Which strain along [11-20] under uniaxial stress gives IrRu5 (R32) a volume per atom of 13.36 Å³? We accept any result within 0.01 Å³. To find out, we run PBEsol calculations in VASP. Keep in mind that only a few settings are available. They are -3, -2, -1 and 0 %.

We begin at 0 %. The first run gives 13.43 Å³. The current value is too high. Here the physics helps, since stretching a crystal usually gives it more volume. The next setting is therefore -2 %. It gives 13.30 Å³. From the last two runs, a linear estimate gives about -1.1 %. The nearest available setting is -1 %. It yields 13.36 Å³. That is what we wanted. The target of 13.36 Å³ is reached within the tolerance, and the search ends after three runs.